The question is at which biaxial strain in the (11-20) plane the in-plane stress of GeSnSe2 (R-3m) equals 1.6 GPa, to within 0.3 GPa. It is answered by PBE calculations carried out in VASP 6.6.1. Runs are available only at the following settings: -3, -1.5, +1.5 and +3 %.

Run 1, at −3 %: −3.6 GPa. The current result is too low. It is known that more stretching needs more tensile stress. Accordingly, +1.5 % is chosen next. Result: 1.5 GPa. This is within the tolerance, and the search ends.